Among 9 crystals of space group R3m that contain selenium, is there one whose band gap comes to 0.453 eV, within 0.030 eV? The band gap of each candidate is worked out in turn, using r2SCAN+D4 in VASP 6.6.1. The structures used here come from an earlier relaxation with r2SCAN+D3(BJ), a different method from the one used for the values. The candidates and their known values of mean atomic mass are these:

| candidate | mean atomic mass (u) |
|---|---|
| Ga2TeSe | 86.50 |
| GaAgTeSe | 96.04 |
| GaTlTeSe | 120.17 |
| Sb2TeSeS | 96.43 |
| InSbSe3 | 94.70 |
| AlSe | 52.98 |
| GaAuTeSe | 118.32 |
| InSe | 96.90 |
| GaInTeSe | 97.78 |

Earlier results for crystals of space group R3m that contain selenium show that those with a higher mean atomic mass mostly have a smaller band gap, which helps to guide the choice.

First up is InSe: its band gap comes out at 0.820 eV. Since the value is above the target, a crystal with a higher mean atomic mass comes next. GaAuTeSe, whose mean atomic mass is 118.32 u, yields 0.000 eV. A linear estimate from the two latest results places the target at about 106.49 u in mean atomic mass. GaInTeSe, at 97.78 u, is the closest remaining candidate, giving 0.385 eV. Here the search runs out of candidates. The guiding rule and the figures gathered over three runs suggest that the crystal in question ought to have a mean atomic mass between 96.90 u and 97.78 u. None of the untried crystals falls within those bounds, however. The best result remains that of GaInTeSe, at 0.385 eV.